The aim was to find the biaxial strain in the (010) plane that brings the density of Sn2SbS2I3 (Cmcm) to 5.47 g/cm³, within 0.01 g/cm³. I calculated it with rev-vdW-DF2 in Quantum ESPRESSO 7.5. Calculations are possible at 0, +1, +2 and +3 % only, and at no other setting.

I started at 0 %, which gives 5.53 g/cm³. The current value is too high. From physics, stretching a crystal usually lowers its density. The next setting is therefore +2 %, and there the value is 5.40 g/cm³. A straight line through the last two runs reaches the target at about +0.9 %. The nearest setting available is +1 %, which gives 5.47 g/cm³. I accepted this value, since it lies within the tolerance, and made no further runs.